### Which of the crystals of space group P6/mmm that contain cobalt has the wanted elastic constant C11

Goal: among 9 crystals of space group P6/mmm that contain cobalt, one with an elastic constant C11 of 167.16 GPa, within 6.00 GPa. The elastic constant C11 is calculated per candidate with PET-OMat-S in UPET. For each candidate the formation energy is already known from previous calculations, as shown below.

```
candidate,formation energy (eV/atom)
LaYCo6Sn4,-0.15
ZrCo6Si6,-0.60
ThCo2,-0.23
MgCo6Si6,-0.45
CaTiCo10,0.07
ZrCo3P2,-0.72
TmCo3Ag2,0.08
CoSn,-0.09
EuCo3Ag2,0.17
```

Earlier results for crystals of space group P6/mmm that contain cobalt suggest a rule. Those with a higher formation energy mostly show a lower elastic constant C11, and this steers the choice.

1. Starting with ThCo2, we get 183.23 GPa.
2. This is too high, so the next candidate has a higher formation energy: LaYCo6Sn4, with -0.15 eV/atom. It gives 191.33 GPa.
3. LaYCo6Sn4 went the wrong way relative to the target. The formation energy does not tell the whole story, so the search continues. We need a lower value and therefore a higher formation energy. The next candidate, CaTiCo10 (0.07 eV/atom), yields 163.59 GPa.

This crystal is the one that was looked for, and the search ends.